Goal for ZnCd3Te4 (Cm): find the thickness of a film with (010) faces that gives a band gap of 2.239 eV, to within 0.040 eV. Runs are done in VASP at the r2SCAN level. Geometries come from an earlier relaxation with PBEsol. Runs can be done only at 4.5, 6.8, 9 and 11.3 Å.

Starting at 11.3 Å, the calculation gives 2.096 eV. First run used the outermost setting, and the value was too low. That leaves settings on one side only. Next: 9 Å, which gives 2.252 eV. Close enough to 2.239 eV. Stopped after two runs.